For SiC (zinc blende), the biaxial strain in the (111) plane giving a minimum optical phonon frequency of 755.33 cm⁻¹, within 2.00 cm⁻¹, was sought. The runs used PET-OMat-S in UPET. Runs were available for -1, -0.5, +0.5 and +1 %, and only for these.

A first run was made at -0.5 %. It gave 783.17 cm⁻¹.

A second run was made at -1 %, because the value was too high and one run did not show the direction. This run gave 787.27 cm⁻¹.

The step had moved away from the target. The next run was therefore at +1 %, on the other side, and gave 756.45 cm⁻¹.

The search ended here, since the result was within the tolerance.